Search over the share of O replaced by S for a target mean nearest-neighbour distance in CaIrO3 (Cmcm)

The target is a mean nearest-neighbour distance of 2.3315 Å ± 0.0200 Å for CaIrO3 (Cmcm). The share of O replaced by S is varied and each setting is evaluated with SevenNet-l3i5 in SevenNet. Calculations are available only at the following settings: 0, 16.7, 66.7, 83.3 and 100 %.

The search starts at 66.7 %, giving 2.2815 Å.

The value falls short of the target, and the direction of change is not yet known. A run at 83.3 % gives 2.3331 Å.

As this is within tolerance of the target value, no further runs are needed.

By interpolation, the setting for a value of exactly 2.3315 Å is approximately 82.8 %.